**Search for the strain along [11-20] under uniaxial stress at which BP (wurtzite) reaches a target volume per atom**

This section describes a search for the strain along [11-20] under uniaxial stress that brings the volume per atom of BP (wurtzite) to 11.988 Å³, with a tolerance of 0.020 Å³. All runs use MACE-MPA-0 in MACE. No setting other than -3, -1.5, 0, +1.5 and +3 % can be used in a run.

Starting at 0 %, the first result is 11.785 Å³.

Because stretching a crystal usually gives it more volume and the current value is too low, +3 % is chosen for the next run. It yields 12.000 Å³.

This result is accepted as within the tolerance, and the search is concluded.